## Finding the right biaxial strain in the (0001) plane for a chosen band gap in MoSeS (P-3m1)

We set out to find which biaxial strain in the (0001) plane gives MoSeS (P-3m1) a band gap of 0.57 eV, within 0.03 eV, by calculating with r2SCAN+D3(BJ) in GPAW 26.7.0. The choice is limited, as the calculations can be carried out only at -1.6, -0.8, 0, +0.8 and +1.6 %.

At 0 %, the starting point, the result is 0.63 eV. The result lies above the target. To learn which way to move, we need a second point, so the next run is at +0.8 %. It comes out at 0.47 eV. The search ends without a match. The target of 0.57 eV lies between the results for 0 % and +0.8 %, which are neighbouring settings, but neither comes within the tolerance. The closer of the two is 0 %, at 0.63 eV, and a straight line between the two results would reach the target at about +0.30 %.